## Setting the mean nearest-neighbour distance of VW2MoS8 (Pmm2) by adjusting the biaxial strain in the (010) plane

For VW2MoS8 (Pmm2), I determine with GFN1-xTB calculations in tblite the biaxial strain in the (010) plane at which the mean nearest-neighbour distance comes to 2.399 Å within 0.001 Å. Calculations were feasible at -1.5, -0.75, 0, +0.75 and +1.5 % and at no other setting.

My first run, at 0 %, gives 2.389 Å. At this point my result was too low. It is known that stretching a crystal usually moves its atoms apart, so the next setting I chose was +0.75 %, and it yielded 2.394 Å. A straight line through the last two runs reaches the target at about +1.50 %. The nearest available setting is +1.5 %, which gives 2.399 Å. This is close enough to 2.399 Å to meet the tolerance, and I stopped there.